**Which of the crystals of space group P4/mmm that contain carbon has the elastic constant C12 we need**

The question for this entry: which of 15 crystals of space group P4/mmm that contain carbon has an elastic constant C12 of 134.5 GPa, within 7.0 GPa? We calculate the elastic constant C12 with PBE in the unnamed code, one candidate at a time.

From earlier calculations we already know the mean nearest-neighbour distance of every candidate. Here they are:

| candidate | mean nearest-neighbour distance (Å) |
|---|---|
| Na4Mg2CS2 | 2.61 |
| TiAlC2 | 2.15 |
| V2SiC | 2.27 |
| Hf2SiC | 2.51 |
| TiWC2 | 2.16 |
| Ta2SiC | 2.41 |
| Hf2CN | 2.30 |
| ZrHfC2 | 2.34 |
| HfWC2 | 2.24 |
| ZrTiC2 | 2.26 |
| HfTaC2 | 2.27 |
| Cd2AgCCl | 2.45 |
| Ti2CN | 2.14 |
| Cr2CN | 2.05 |
| TaWC2 | 2.21 |

A useful guide for crystals of space group P4/mmm that contain carbon: in earlier results, a larger mean nearest-neighbour distance mostly came with a lower elastic constant C12. We choose candidates with this in mind. For Cd2AgCCl, the first candidate, the elastic constant C12 is 56.2 GPa. The result is below the target. We move to a smaller mean nearest-neighbour distance and pick V2SiC (2.27 Å), which gives 172.8 GPa. The linear estimate says a mean nearest-neighbour distance of about 2.33 Å. We pick ZrHfC2, whose mean nearest-neighbour distance of 2.34 Å is the closest available, and obtain 130.5 GPa. Target reached: ZrHfC2 comes out at 130.5 GPa, close enough to 134.5 GPa.